Here I looked for the biaxial strain in the (0001) plane that gives W2TeSe2S (P3m1) a minimum direct gap of 1.166 eV, allowing a deviation of 0.020 eV. All runs used HSEsol in VASP. For the crystal structures, a relaxation with another method, HSE06+D3, was done first. One thing to be aware of is that the setting cannot be varied freely. Runs are possible at -0.8, 0, +0.8 and +1.6 % and at no other values.

The first run, at -0.8 %, gives 1.436 eV. Starting at an extreme setting has a useful consequence here: the value was too high, so every remaining candidate lies on the same side. The next run used 0 % and returned 1.294 eV. A straight line through the last two runs reaches the target at about +0.72 %. The nearest setting available is +0.8 %, which gives 1.168 eV. That is close enough to 1.166 eV, so no further runs were needed.